Here the search runs over 14 crystals that contain silicon, seeking a minimum direct gap of 5.599 eV within 0.090 eV. We compute one candidate at a time, with WC in FLEUR. The geometries used here come from an earlier relaxation with PBE.

The mean atomic mass is already known for every candidate and is listed below.

| candidate | mean atomic mass (u) |
|---|---|
| Si5Ge (P3m1) | 35.51 |
| HfSiC2 (P3m1) | 57.65 |
| Si2PbC3 (Imm2) | 49.90 |
| OsSi (P2_13) | 109.16 |
| Si3CO8 (Cmmm) | 18.69 |
| Si5PbC6 (P31m) | 34.97 |
| InAgSi2O6 (I-42m) | 37.49 |
| RuSi (P2_13) | 64.58 |
| SiO2 (Fd-3m) | 20.03 |
| ZnSiN2 (R-3m) | 30.37 |
| Si2Sn (C2/m) | 58.29 |
| SnSiO4 (Cmmm) | 35.13 |
| Si3SnO8 (P2/m) | 27.58 |
| SiGe (Cm) | 50.36 |

The choice is guided by what earlier results show for crystals that contain silicon, namely that a higher mean atomic mass mostly comes with a smaller minimum direct gap.

1. The search begins with OsSi, which gives 0.539 eV.
2. That is too low, so next we take a crystal with a lower mean atomic mass: SiO2, whose mean atomic mass is 20.03 u. It gives 5.544 eV.

That matches 5.599 eV within the tolerance, so this crystal is the one sought, found after two runs.